Which of 10 crystals with the wurtzite structure has a volume per atom of 26.1 Å³, within 0.7 Å³? Volume per atom is calculated one candidate at a time with SevenNet-l3i5 in SevenNet.

The candidates, with mean atomic mass as already known:

```
candidate	mean atomic mass (u)
ZnSe	72
CuI	95
NbN	53
MgO	20
GeSn	96
LiCl	21
ZnTe	96
MoN	55
HgTe	164
BeTe	68
```

Among crystals with the wurtzite structure, a higher mean atomic mass has mostly gone with a larger volume per atom in earlier results. The choice follows this.

Run 1 is HgTe, with volume per atom at 37.0 Å³. The result is too high, so GeSn follows, its mean atomic mass lower at 96 u. Result 29.1 Å³. To bring the result down, BeTe was tried, having a lower mean atomic mass of 68 u. It gives 22.9 Å³. Linear estimate from the last two results: mean atomic mass about 82 u. Closest remaining is ZnSe, at 72 u, giving 23.7 Å³. That is too low, so the next candidate has a higher mean atomic mass: CuI, with 95 u. It gives 27.9 Å³. The search stops here. Judging by the results so far and the rule that guided the search, the wanted crystal has a mean atomic mass between 72 u and 95 u. None of the candidates not yet tried is in that range. The closest so far is CuI, with 27.9 Å³.